Control of the strain normal to the plane of SiC (P3m1) by biaxial strain in the (0001) plane

The aim was to find the biaxial strain in the (0001) plane that brings the strain normal to the plane of SiC (P3m1) to 0.18 %, within 0.03 %. The calculations used PBEsol in VASP. Runs can be performed at -1.5, -0.75, +0.75 and +1.5 %, and at no other setting.

A first calculation at −1.5 % yielded 0.33 %. So far the result is too high. It is known that a crystal that is stretched in a plane usually gets thinner across it. The search therefore moves to −0.75 %. There the value is 0.16 %. This lies within the tolerance of the target value. No further runs are needed. From interpolation between the runs, exactly 0.18 % corresponds to about −0.838 %.